Our question is this: which biaxial strain in the (0001) plane brings the volume per atom of Hf4Al3 (P6/mmm) to 20.2 Å³, to within 0.1 Å³? To find out, we run calculations with r2SCAN in VASP 6.6.1. The available settings are 0, +1.5, +3 and +4.5 %, and runs can only be done at these values.

The first run, at 0 %, gives 19.0 Å³. The current result is too low. We can use what we know, namely that stretching a crystal usually gives it more volume, to pick +3 % as the next setting. It gives 19.8 Å³. With a straight line through the two latest results, we expect the target near +4.5 %. The nearest setting we have is +4.5 %, and there we get 20.2 Å³. That is close enough to the target of 20.2 Å³, so the search stops here after three runs.